**Finding the pressure that gives Ga2CuAgSe4 (I-4) its wanted volume per atom**

This search asks at which pressure Ga2CuAgSe4 (I-4) reaches a volume per atom of 22.62 Å³, within 0.08 Å³. GPAW with PBEsol supplies the values. The available runs use 0, 1.5, 3 and 6 GPa, and nothing lies in between.

A first run at 0 GPa returns 23.06 Å³. So far the value is too high. We know that pressure lowers the volume per atom. This points to 1.5 GPa as the next setting, and it yields 22.57 Å³. This meets the target of 22.62 Å³ within the tolerance, after two runs in total.